Which of 15 crystals that contain carbon has a density of 2.2 g/cm³, to within 0.2 g/cm³? To answer this, the density is calculated with PBE+D3(BJ) in Quantum ESPRESSO 7.5 for one candidate at a time. The following table lists the candidates together with their known mean atomic mass.

| candidate | structure | mean atomic mass (u) |
|---|---|---|
| GeC | zinc blende | 42.32 |
| Ge2CO2 | I-4m2 | 37.85 |
| Li4C2N3F3 | P-62m | 12.57 |
| Ag4C2N3F3 | P-62m | 46.21 |
| GeC | rock salt | 42.32 |
| Si4PbC7 | P-6 | 33.63 |
| HgH4C4N2Cl2 | C2/m | 27.04 |
| HC | P-3m1 | 6.51 |
| Cu4C2N3F3 | P-62m | 31.44 |
| SiC | Cmmm | 20.05 |
| SiC | P6_3mc | 20.05 |
| Au4C2N3F3 | P-62m | 75.91 |
| Au4C3 | R-3m | 117.70 |
| SiCO4 | Cmmm | 17.35 |
| Al2CO | P-4m2 | 20.49 |

For crystals that contain carbon, earlier results suggest that a higher mean atomic mass usually accompanies a higher density, and the candidates are chosen with this in mind. The first candidate is Cu4C2N3F3, for which the density comes out as 4.0 g/cm³. Being too high, this value points to a crystal with a lower mean atomic mass. Li4C2N3F3, with 12.57 u, is calculated next and gives 2.1 g/cm³. This identifies the crystal sought, and the search concludes after two runs.